## Screening crystals of three elements for a chosen effective electron mass

Which of these 10 crystals of three elements has an effective electron mass of 0.63 mₑ, within 0.02 mₑ? To answer that, the candidates were calculated one at a time with r2SCAN in VASP 6.6.1. Before these calculations, the structures were relaxed with PBEsol, which is a different method from the one used for the values here.

The table below lists the minimum direct gap for each candidate, as known from earlier calculations.

| candidate | structure | minimum direct gap (eV) |
|---|---|---|
| MgZn4O5 | R3m | 1.44 |
| Al2BP3 | I-4m2 | 1.26 |
| Si3Ge3N8 | Cc | 4.01 |
| InBN2 | P3m1 | 1.12 |
| SnPbO3 | P4mm | 2.87 |
| ScBiO3 | R3m | 3.83 |
| LiScO2 | P4_12_12 | 4.87 |
| Si3SnC4 | Cm | 2.69 |
| Ca2As2O7 | C2/m | 4.14 |
| ScAlO3 | R32 | 5.14 |

A helpful pattern from earlier work on crystals of three elements is that those with a larger minimum direct gap mostly have a larger effective electron mass. We can use that to decide which candidate to try. Starting with Si3Ge3N8, the calculated effective electron mass is 0.38 mₑ. That is too low, so the next candidate should have a larger minimum direct gap: LiScO2, with a minimum direct gap of 4.87 eV. It gives 0.62 mₑ. This crystal is the answer, since its result is within the tolerance of the target.